Our goal is a crystal with a volume per atom of 22.99 Å³, within 0.20 Å³, among 10 crystals of space group Cmc2_1 that contain sulfur. With SevenNet-l3i5 in SevenNet, we calculate one candidate at a time until we find one.

We can use the mean atomic mass, which is already known for all candidates, and which the table below lists.

```
candidate,mean atomic mass (u)
MgZnCdS3,50
Ag2GeS3,64
Zn2CdS3,57
Li4SnS3O,29
Li4TiS3O,21
Li4GeS3O,24
MgZnCdS2O,47
Cu2SiS3,42
Li4ZrS3O,26
La2SeSO2,70
```

We can guide the search with a trend seen in earlier results for crystals of space group Cmc2_1 that contain sulfur: where the mean atomic mass is higher, the volume per atom is mostly larger as well. The calculation for Li4TiS3O, our first candidate, yields 16.94 Å³. Since we are below the target, the next candidate should have a higher mean atomic mass. We choose Ag2GeS3, whose mean atomic mass is 64 u, and get 23.06 Å³. The search among the crystals is complete, since this one meets the target of 22.99 Å³.